The question addressed here is what number of layers gives BN (Fmm2) an ionisation energy of 5.983 eV, within 0.007 eV. It is answered by a sequence of LDA calculations in GPAW 26.7.0. The structural parameters on which these values rest were obtained in an earlier relaxation with rev-vdW-DF2. Calculations are available only at the following settings: 1, 2, 3 and 5 layers.

At 3 layers, the initial calculation yields 6.007 eV.

As the result exceeds the target and the direction of change is not yet known, a further run follows at 5 layers, giving 5.982 eV. The deviation from the target is within the tolerance, and the search stops here.